Using r2SCAN+D4 in the unnamed code, we vary the share of Se replaced by S for AgBiSe2 (R-3m) until its mean nearest-neighbour distance comes to 2.845 Å, within 0.005 Å. Only the settings 0, 12.5, 50, 75 and 100 % are available for runs.

We start at 0 % and obtain 2.882 Å.

Since the first run already used a setting at the edge of the range and gave too high a value, only one direction is left. The run with 50 % gives 2.802 Å.

A straight line through the two latest results hits the target at about 23 %. The closest setting is 12.5 %, with a result of 2.847 Å.

That meets the target: at 12.5 %, the result is 2.847 Å, after three runs in all.